Among 10 crystals that contain carbon, we searched for one with a Young's modulus of 222.86 GPa to within 9.00 GPa. Each candidate was calculated in turn with SevenNet-0 as implemented in SevenNet 0.13.0. The following table reports, for each candidate, the volume per atom obtained in earlier calculations.

```
candidate   structure  volume per atom (Å³)
Sc3C2Br         P-3m1                  15.7
SiC            P6_3mc                  10.5
Si10GeSn4C         Cm                  22.1
ZrSi5C6          P3m1                  11.4
Ta2NbVC2         P3m1                  13.5
Nb6CN2           P312                  14.0
TaW2MoC4         Pmm2                  10.9
Ge3C5           P-43m                  10.2
TiNb2C           R-3m                  15.1
Zr2Cr2SiC3       P3m1                  12.1
```

The search is guided by a trend seen in earlier results for crystals that contain carbon. In these, a larger volume per atom is mostly accompanied by a lower Young's modulus. TiNb2C was calculated first and gave a Young's modulus of 102.88 GPa. To raise the result, the next candidate needed a smaller volume per atom. SiC, with 10.5 Å³, gave 306.89 GPa. From the last two results, a linear estimate puts the target at a volume per atom of roughly 12.4 Å³. Among those left, Zr2Cr2SiC3 is nearest with 12.1 Å³. It yielded 223.02 GPa. It is therefore the crystal that was looked for. The search required three runs.